Using PBEsol in the unnamed plane-wave code, runs at several settings of the biaxial strain in the (010) plane are made until the density of CrCoPt2O4 (P-1) lies within 0.010 g/cm³ of 11.169 g/cm³. Calculations are available only at 0, +0.8, +1.6 and +2.4 %.

The first run, at 0 %, gives 11.247 g/cm³.

So far the value is too high. The next setting, +1.6 %, is chosen on the side indicated by the fact that stretching a crystal usually lowers its density, and it gives 11.091 g/cm³.

A straight line through the last two runs reaches the target at about +0.80 %. The nearest available setting is +0.8 %, which gives 11.169 g/cm³.

The result lies within the tolerance, so the search stops here.